**Search among crystals of space group I-4 for a wanted maximum zone-centre phonon frequency without LO shift**

Which of 11 crystals of space group I-4 has a maximum zone-centre phonon frequency without LO shift of 209.8 cm⁻¹, within 5.0 cm⁻¹? To answer this, the maximum zone-centre phonon frequency without LO shift was calculated for one candidate at a time with HSE06 in the unnamed code. Each candidate's volume per atom has been obtained in earlier calculations. The values are summarised in the following table.

\begin{tabular}{lr}
\hline
candidate & volume per atom (Å³) \\
\hline
LiAl2AgSe4 & 24.00 \\
AlGaSe5 & 25.38 \\
NaGa2AgTe4 & 32.62 \\
BeCdSi2As4 & 21.34 \\
LiIn2AgS4 & 23.84 \\
AlGaCu2S4 & 18.81 \\
LiAl2AgTe4 & 30.35 \\
ZnAg2SnS4 & 23.29 \\
LiAl2AgS4 & 20.60 \\
In2AgAuS4 & 24.50 \\
GaInCu2S4 & 20.23 \\
\hline
\end{tabular}

Earlier results for crystals of space group I-4 show that those with a larger volume per atom mostly have a lower maximum zone-centre phonon frequency without LO shift. This trend guided the choice of candidates. To begin, ZnAg2SnS4 is taken, giving a maximum zone-centre phonon frequency without LO shift of 346.3 cm⁻¹. As the value is above the target, LiAl2AgTe4 is chosen next for its larger volume per atom of 30.35 Å³, and it gives 329.4 cm⁻¹. Too high. A crystal with a larger volume per atom is chosen, NaGa2AgTe4 (32.62 Å³), and gives 207.3 cm⁻¹. This crystal is therefore the one sought, and the search ends here.